To find the pressure at which Mn3RhN (Pm-3m) has a maximum zone-centre phonon frequency without LO shift of 597.28 cm⁻¹ (within 3.00 cm⁻¹), I ran a series of r2SCAN calculations with VASP. Only 0, 3, 6 and 12 GPa are available as settings for the runs.

At 12 GPa, the first result is 637.75 cm⁻¹.

The first run used the setting at the very end of the range, and its result was too high, so the search continued with the settings on the only side left, beginning with 3 GPa. It gave 597.58 cm⁻¹.

That meets the target within the tolerance, so we can stop here.